Matching a target mean nearest-neighbour distance within a set of crystals of space group Pmm2

Among 10 crystals of space group Pmm2, we look for a mean nearest-neighbour distance of 2.63 Å. A deviation of up to 0.02 Å is accepted. Candidates are calculated one by one with PBEsol, using the unnamed plane-wave code.

The mean atomic mass is already known for each candidate. The table lists it.

<table>
<tr><th>candidate</th><th>mean atomic mass (u)</th></tr>
<tr><td>Ge7Sn</td><td>78.39</td></tr>
<tr><td>Ga2In2Sb3As</td><td>101.16</td></tr>
<tr><td>BaTi2PbO6</td><td>53.63</td></tr>
<tr><td>ZrWSiGe</td><td>93.94</td></tr>
<tr><td>Zn6GeSn</td><td>72.95</td></tr>
<tr><td>Zr4TeO7</td><td>50.37</td></tr>
<tr><td>Hg4Te3S</td><td>152.15</td></tr>
<tr><td>CoPdIrRuSi8</td><td>56.94</td></tr>
<tr><td>TiCoIrRuSi8</td><td>52.06</td></tr>
<tr><td>W3MoO12</td><td>52.47</td></tr>
</table>

Earlier results for crystals of space group Pmm2 give a useful rule. A higher mean atomic mass mostly comes with a larger mean nearest-neighbour distance. So the mean atomic mass guides the choice.

The search begins with BaTi2PbO6, which gives 2.04 Å.

Below the target. Next candidate: Ga2In2Sb3As, with a higher mean atomic mass of 101.16 u. Result: 2.64 Å.

That matches the target. The search stops here.